This search targets a lattice parameter a of 4.2290 Å, within 0.0200 Å, for GaIn3As4 (Pmm2), varying the share of As replaced by Sb. All runs use PBEsol in VASP 6.6.1. Calculations are available only at the following settings: 0, 12.5, 50, 75 and 100 %.

The search starts at 75 %, with a result of 4.4646 Å. Too high so far. The direction cannot be inferred from a single run, so the next run is at 12.5 %, with a result of 4.2726 Å.

The last change moved toward the target but fell short, so the next run is at 0 %, further in the same direction. It gives 4.2227 Å. This meets the target within the tolerance. In total, three runs were needed.

For reference, the runs are tabulated below in the order in which they were made.

| share replaced (%) | a (Å) |
|---|---|
| 75 | 4.4646 |
| 12.5 | 4.2726 |
| 0 | 4.2227 |